The task was to set the biaxial strain in its plane so that TiCdCl6 (single layer) had a maximum zone-centre phonon frequency without LO shift of 372.53 cm⁻¹, within 0.40 cm⁻¹. Calculations with PBEsol in GPAW answered it. The answer had to come from runs at 0, +0.8, +1.6 and +2.4 %. Those were the only settings allowed.

The search began at 0 %, which gave 375.22 cm⁻¹. The first run sat at the edge of the available settings, and its value came out too high. That left one side to search. +1.6 % came next and gave 370.04 cm⁻¹. A linear estimate put the target at about +0.83 %. The next run used +0.8 %, the nearest setting. Result: 372.71 cm⁻¹. That met the tolerance. The search was over after three runs.

The table below lists all runs in the order they were made.

```
strain (%)  max. phonon at Γ, no LO shift (cm⁻¹)
0                                         375.22
1.6                                       370.04
0.8                                       372.71
```